## Volume per atom of CaV2O6 (C2/m) as a function of strain along [001] under uniaxial stress

We search for the strain along [001] under uniaxial stress that brings the volume per atom of CaV2O6 (C2/m) to 14.527 Å³ ± 0.007 Å³, using PBEsol in GPAW 26.7.0. The accessible settings are limited to -1, -0.5, 0, +0.5 and +1 %.

We start at 0 % and obtain 14.550 Å³. Because stretching a crystal usually gives it more volume, a value that is too high points to -1 % as the next setting. That run gives 14.457 Å³.

With the target bracketed by the runs at -1 % and 0 %, the run at -0.5 % gives 14.515 Å³. No setting meets the target. Adjacent settings -0.5 % and 0 % give results on either side of 14.527 Å³, neither within the tolerance. With 14.515 Å³, -0.5 % is the closer of the two. A linear estimate between them places the target at about -0.33 %.